We search for the pressure that brings the lattice parameter c of TiRuO3 (R3c) to 15.102 Å ± 0.001 Å. All runs use PW91 in SIESTA. The available settings are 0, 2.5, 5 and 7.5 GPa. No other settings can be run.

The first run, at 2.5 GPa, gives 15.109 Å.

The last result is too high, and pressure usually shortens the lattice parameters. The next setting is 7.5 GPa. It yields 15.095 Å.

Drawing a straight line through the last two results gives about 5.0 GPa. At 5 GPa, the nearest setting, the result is 15.102 Å.

The target is met within the tolerance, and the search is complete.